# Determination of the shear strain between [110] and [001] at which Sr2H2BrCl (P4mm) attains a prescribed maximum zone-centre phonon frequency without LO shift

The following question is considered: at which shear strain between [110] and [001] is a maximum zone-centre phonon frequency without LO shift of 938.72 cm⁻¹ obtained for Sr2H2BrCl (P4mm), within 0.70 cm⁻¹? It is answered by calculations with PBEsol in GPAW. The settings open to calculation are restricted to 0, +2.25, +4.5 and +6.75 %.

The starting point is 0 %, for which 937.40 cm⁻¹ is found. A value that is too low was obtained in the first run, which used the end point of the range of settings. The remaining settings all lie on one side of it, and +4.5 % is taken next. It gives 943.87 cm⁻¹. Since the target falls between the values obtained at 0 % and +4.5 %, a run at +2.25 %, which lies between these settings, follows. The result is 939.08 cm⁻¹. With this result the target of 938.72 cm⁻¹ is reached within the tolerance, and the search is ended.